At what biaxial strain in the (0001) plane does the volume per atom of AlGa7As6P2 (R3) reach 21.62 Å³, to within 0.07 Å³? We answer this with calculations using GFN1-xTB in tblite 0.8.0. Only the settings -1.2, 0, +1.2 and +2.4 % are open to calculation, so the search proceeds over this list alone.

A first calculation at 0 % yields 21.41 Å³. At this stage the value is too low. It is known that stretching a crystal usually gives it more volume, and so the setting +1.2 % should bring the value closer to the target. The run gives 21.76 Å³. The search therefore ends without a setting that satisfies the tolerance. Between the neighbouring settings 0 % and +1.2 % the result passes through the target of 21.62 Å³, but neither run lands close enough to it. The best we can offer is +1.2 %, with 21.76 Å³. Interpolating linearly between the two results, we would expect to reach the target at about +0.7 %.